The electron affinity of films that contain copper and the choice of a suitable crystal

Using r2SCAN in VASP 6.6.1, the electron affinity is calculated for one candidate after another, in order to find which of 10 films that contain copper reaches 5.4 eV within 0.1 eV. All calculations use crystal structures that had previously been relaxed with PBEsol. Earlier calculations provide the band gap for every candidate, as shown below.

| candidate | crystal structure | film | band gap (eV) |
|---|---|---|---|
| La2YCu3O6(110) | C2/m | 3.6 Å | 2.1 |
| Cu2O(111) | Pn-3m | 9.8 Å | 0.7 |
| GaCuTe2(110) | I-42d | 4.2 Å | 1.4 |
| AlInCu2O4(11-20) | R-3m | 7.7 Å | 0.5 |
| Li9CuO5(311) | – | 14 Å, Cu at the surface | 2.2 |
| LiZn2CuP2(110) | – | 8 Å, Cu at the surface | 1.0 |
| CdCu2GeSe4(100) | I-42m | 8.6 Å | 0.8 |
| AlIn2Cu3O6(100) | – | 14 Å, O at the surface | 0.4 |
| Cu2GeTe3(100) | Imm2 | 4.3 Å | 0.6 |
| Ca2CuO3(010) | Immm | 7.6 Å | 0.8 |

The choice is guided by earlier results for films that contain copper: where the band gap is larger, the electron affinity mostly takes a smaller value. The search begins with LiZn2CuP2(110). Its electron affinity is calculated to be 3.7 eV. The value is too low. Taking AlIn2Cu3O6(100) next, whose band gap is 0.4 eV and thus smaller, gives 5.4 eV. As this agrees with the target value of 5.4 eV within the tolerance, this crystal is the one sought.